To find where the lattice parameter a of ZnS (zinc blende) comes to 5.44 Å, within 0.01 Å, we vary the share of S replaced by Se and calculate each setting with LDA in VASP 6.6.1. We can compute the crystal only at 0, 25, 50, 75 and 100 %.

The first run, at 75 %, gives 5.51 Å. That is too high, and one run does not show which way to go, so we try 25 %. It gives 5.37 Å. A straight line through the last two runs reaches the target at about 50 %. The nearest available setting is 50 %, and it gives 5.44 Å. This result lies close enough to the target of 5.44 Å, and the search ends after three runs.